This section describes how I searched for the share of Nb replaced by Zr at which the lattice parameter b of Ta3Nb3Sn2 (Pmm2) equals 5.3195 Å within 0.0060 Å, with calculations at the PBEsol level in VASP. Only 0, 33.3, 66.7 and 100 % can be used as settings.

The first run, at 66.7 %, gives 5.4058 Å. This is above the target, and a single run does not show which way to go, so I made a second run at 33.3 %. It gives 5.3720 Å. Since the last step did not go far enough, I moved on to 0 % and obtained 5.3211 Å. With 5.3211 Å at 0 %, the target is met after three runs.